Question: what share of Se replaced by S gives GeSe (R3m) a density of 4.8 g/cm³, within 0.1 g/cm³? The runs below use rev-vdW-DF2 as implemented in VASP. Available settings: 0, 25, 50, 75 and 100 %. Calculations at other settings are not possible.

Run one, at 75 %: 4.5 g/cm³. The value is below the target. To find the direction, I run a second point at 50 %, which gives 4.8 g/cm³. This result lies within the tolerance of the target, and I stop after two runs.